## Finding a match for a specified band gap among films that contain nitrogen

We searched among 11 films that contain nitrogen for one with a band gap of 2.21 eV, within 0.09 eV, calculating the band gap with AM05 in SIESTA 5.4.2 for one candidate at a time. The following table gives, for each candidate, the mean nearest-neighbour distance known from earlier calculations.

```
candidate      crystal structure                   film  mean nearest-neighbour distance (Å)
Cd2NF(11-20)                R-3m                  6.9 Å                                 2.27
Na3N(11-20)               P6/mmm                  4.4 Å                                 2.38
YSc2N3(110)               I4/mmm                  4.6 Å                                 2.16
ZrNF(110)           half-Heusler                  3.6 Å                                 2.05
InN(110)             zinc blende                  5.4 Å                                 2.11
TiHgN2(11-20)               P3m1                  3.4 Å                                 1.91
Hf3C2N(001)               I4/mmm                  6.9 Å                                 2.23
Ag3NO3(010)                    –  9 Å, N at the surface                                 2.02
SrZnNF(100)               P4/nmm                  5.5 Å                                 2.17
Ba2N(10-11)                 R-3m                 10.1 Å                                 2.63
AlN(11-20)              wurtzite                  4.7 Å                                 1.84
```

Earlier results for films that contain nitrogen link a larger mean nearest-neighbour distance to a smaller band gap in most cases, and this tendency served as a guide in choosing among them. For the first candidate, InN(110), we obtain a band gap of 0.72 eV. As the value lies below the target, the search continued with AlN(11-20), which has a smaller mean nearest-neighbour distance of 1.84 Å and gives 2.18 eV. The search concludes with AlN(11-20), whose value of 2.18 eV lies within the tolerance, after two runs.